# Search among films that contain selenium by surface energy

Sought is the one among 15 films that contain selenium whose surface energy equals 0.495 J/m² within 0.020 J/m². Each candidate is calculated in turn with LDA using SIESTA 5.4.2. Known values of mean nearest-neighbour distance, from earlier calculations, are collected in the table below for all candidates.

```
candidate        crystal structure    film  mean nearest-neighbour distance (Å)
Pb2TeSe(11-20)                R-3m   4.4 Å                                2.881
GeSnTeSe(11-20)                R3m   6.3 Å                                2.657
GeSnSe2(110)                Cmc2_1   8.3 Å                                2.628
Co3Se4(001)                   C2/m   5.3 Å                                2.198
Cd2TeSe(100)                Pmn2_1   6.7 Å                                2.640
MgZnSeS(11-20)                P3m1  16.1 Å                                2.380
Cu2GeSe3(010)                 Imm2  17.8 Å                                2.354
SnPbTeSe(100)               P4/nmm   8.8 Å                                2.907
Zn2TeSe(11-20)                 R3m   8.3 Å                                2.462
Pb2SeS(100)                 P4/nmm   8.6 Å                                2.797
CdSe(110)              zinc blende   4.3 Å                                2.562
ZnHg2Te2Se(100)               Imm2   6.6 Å                                2.616
Bi2SeO2(101)                I4/mmm  11.2 Å                                2.380
MgPbTeSe(11-20)                R3m   4.3 Å                                2.677
CdHgSeS(11-20)                 R3m   8.5 Å                                2.507
```

For films that contain selenium, earlier results point to a trend: a larger mean nearest-neighbour distance mostly comes with a lower surface energy. The choice of candidates follows it.

1. First comes Co3Se4(001), whose surface energy comes out as 1.061 J/m².
2. With the value above the target, Pb2TeSe(11-20) is tried next for its larger mean nearest-neighbour distance of 2.881 Å. The result is 0.379 J/m².
3. Linear estimate from the last two results: a mean nearest-neighbour distance of about 2.765 Å. Nearest among those left is Pb2SeS(100) with 2.797 Å. Its result is 0.487 J/m².

Since the result falls within the tolerance of the target, this crystal is the answer and the search ends.